## Co2C (Pnnm): matching a target density by adjusting the pressure

The question here is at which pressure the density of Co2C (Pnnm) reaches 8.44 g/cm³, within 0.02 g/cm³. We answer it with PBEsol calculations in the unnamed code. Runs can be done at -2, -1, 0, 0.3, 0.7, 1.5, 3, 5, 7.5 and 10 GPa, but not at any setting in between or beyond.

The search begins at 0.7 GPa, with a result of 8.20 g/cm³. Physics helps here: pressure raises the density. As the current value is too low, we move to 7.5 GPa. The result is 8.39 g/cm³. A linear estimate from the last two runs points to about 9.29 GPa. We use 10 GPa, the nearest setting we can run, and obtain 8.45 g/cm³. This run at 10 GPa, with 8.45 g/cm³, is close enough to 8.44 g/cm³, and the search ends here after three runs.